### Locating the biaxial strain in the (001) plane at which Mo5B6 (Cmmm) reaches a set in-plane stress

Question: at which biaxial strain in the (001) plane does the in-plane stress of Mo5B6 (Cmmm) reach 9.4 GPa, within 2.0 GPa? We answer it with calculations using MACE-MPA-0 in MACE 0.3.16. The available settings are -3, -1.5, +1.5 and +3 %. There are no runs at any other setting.

At −3 %, the result is −18.6 GPa. We know that more stretching needs more tensile stress. With the current value too low, that points to +1.5 %, and the run there gives 9.1 GPa. This lies within the tolerance of the target, and the search is done.